**Setting the lattice parameter a of Sb (R-3m) through control of pressure**

Calculations with PBEsol in VASP 6.6.1 serve to establish the pressure at which Sb (R-3m) attains a lattice parameter a of 4.3060 Å, within 0.0020 Å. The available runs are restricted to the settings 0, 0.5, 1 and 2 GPa.

Starting at 0 GPa, the calculation returns 4.3267 Å. It is known that pressure usually shortens the lattice parameters. With the present value too high, the appropriate next setting is 1 GPa, and it gives 4.3069 Å. This meets the target within the tolerance, and the search is concluded.